At what strain along [100] under uniaxial stress does the volume per atom of GaIn3O6 (Pm) come to 13.048 Å³, within 0.007 Å³? I answered this with PET-OMat-S calculations in UPET. In practice, runs were possible at the following settings and no others: 0, +1, +2 and +3 %.

At 0 %, the first calculation gives 12.952 Å³.

It is known that stretching a crystal usually gives it more volume. As the result up to this point was too low, this pointed towards +2 %, which gave 13.028 Å³.

The value moved towards the target without reaching it, so +3 % was tried next and gives 13.065 Å³.

The search found no setting within the tolerance. The results for +2 % and +3 %, which are neighbours, lie on either side of the target of 13.048 Å³. Of these, +3 % is closer, with 13.065 Å³. By linear interpolation, the target would be reached at about +2.5 %.

The following table brings together all of the runs, listed in the order they were completed.

```
strain (%),volume per atom (Å³)
0,12.952
2,13.028
3,13.065
```